At which strain along [001] under uniaxial stress does the density of Ga3As2P (Cm) come to 4.721 g/cm³, within 0.005 g/cm³? Calculations with PBE in VASP are used to answer this. Results can be obtained for -2.4, -1.2, 0, +1.2 and +2.4 %, and for no setting in between or beyond.

The search begins at 0 %, which gives 4.751 g/cm³. The last result is too high. Given that stretching a crystal usually lowers its density, the search moves to +2.4 %. This setting yields 4.695 g/cm³. From a straight line through the two latest points, the target lies at about +1.3 %. At +1.2 %, the nearest setting, the result is 4.723 g/cm³. The value falls inside the tolerance, which ends the search.